## Density of NaLi3H8N4 (C2) as a function of pressure

Task: find the pressure that brings the density of NaLi3H8N4 (C2) to 1.43 g/cm³ (tolerance 0.01 g/cm³). Method: PBEsol, program: the unnamed code. Runs can be carried out at 0, 1.5, 3 and 4.5 GPa and at no other setting.

At 0 GPa, the first run yields 1.27 g/cm³.

The last result is too low, and pressure raises the density. Accordingly, 3 GPa is tried next. It yields 1.43 g/cm³. This meets the target 1.43 g/cm³ within the tolerance. The search ends, having taken two runs.